# A target minimum direct gap and where to find it among crystals of four elements

Which of these 8 crystals of four elements has a minimum direct gap of 4.7 eV, within 0.1 eV? The minimum direct gap is calculated for one candidate at a time with HSE06@PBE in GPAW. The geometries used here had been relaxed with PBE first. Already known for all candidates is the mean atomic mass, listed below.

| candidate | structure | mean atomic mass (u) |
|---|---|---|
| AlGa2BN4 | Cm | 29 |
| Li6IClO2 | P4/mmm | 24 |
| Zn3Cd2Hg3S8 | P3m1 | 80 |
| Zn2CdHgSe4 | P3m1 | 95 |
| Sr3MgNb2O9 | P-3m1 | 41 |
| Mg3Cd3Te5Se | P3m1 | 94 |
| GaIn2BiS6 | R3 | 70 |
| ZrSnPb2O6 | P4/mmm | 72 |

For crystals of four elements, the mean atomic mass and the minimum direct gap have mostly moved in opposite directions in earlier results. So we pick candidates with that in mind.

1. For Mg3Cd3Te5Se, the first candidate, the calculation gives 1.8 eV.
2. The last result sits below the target. Next comes Sr3MgNb2O9, with its lower mean atomic mass of 41 u, and it gives 4.9 eV.
3. Since the result is too high, we turn to GaIn2BiS6, which has a higher mean atomic mass (70 u). It gives 2.1 eV.

The search stops here without a match. Going by the results so far and the rule behind the search, the crystal we want should have a mean atomic mass between 41 u and 70 u, but none of the untried candidates falls in that range. The closest result was for Sr3MgNb2O9, at 4.9 eV.